Using GPAW with PBE, we vary the strain along [110] under uniaxial stress for ZnNiCu2 (P4/mmm) until its mean nearest-neighbour distance comes to 2.5523 Å, within 0.0003 Å. Only the settings -0.8, 0, +0.8 and +1.6 % can be computed, and the search is restricted to them.

A first run at 0 % yields 2.5500 Å.

The value so far is too low. Since stretching a crystal usually moves its atoms apart, the next run moves to +1.6 %. It gives 2.5524 Å. This is within the tolerance, so the search stops here.